## Selection by minimum direct gap among crystals of space group P3_221

Which of 8 crystals of space group P3_221 has a minimum direct gap of 1.824 eV, within 0.200 eV? The minimum direct gap is calculated with r2SCAN in VASP 6.6.1, one candidate at a time.

Earlier calculations provide the mean nearest-neighbour distance of every candidate, listed below.

| candidate | mean nearest-neighbour distance (Å) |
|---|---|
| SiO2 | 1.6125 |
| HgS | 2.3804 |
| Te | 2.8340 |
| CO2 | 1.3936 |
| TiO2 | 1.8116 |
| HgSe | 2.5163 |
| HgTe | 2.7158 |
| SiSe2 | 2.2968 |

Among crystals of space group P3_221, those with a larger mean nearest-neighbour distance have mostly had a smaller minimum direct gap in earlier results, and the choice of candidates follows this. The search starts with HgSe, whose minimum direct gap comes out as 1.293 eV. To bring the value up, HgS with a smaller mean nearest-neighbour distance (2.3804 Å) is calculated next: 1.903 eV. The result is within the tolerance, and this crystal is the one sought.